**Finding the biaxial strain in the (001) plane at which Ag4Br3Cl (Pm-3m) reaches a target band gap**

The aim is the biaxial strain in the (001) plane at which Ag4Br3Cl (Pm-3m) has a band gap of 0.462 eV, to within 0.008 eV. Calculations use PBE in the unnamed code. Runs are restricted to -2.4, -1.6, -0.8 and 0 %, and the search is confined to these settings.

A first run at 0 % yields 0.632 eV. The opening run, at the extreme setting, gave a value above the target. That leaves settings on a single side, and -0.8 % came next, with a result of 0.577 eV. Drawing a straight line through the last two results puts the target near -2.47 %. The run at -2.4 %, the nearest setting, gives 0.465 eV. This is within the tolerance. The search is complete after three runs.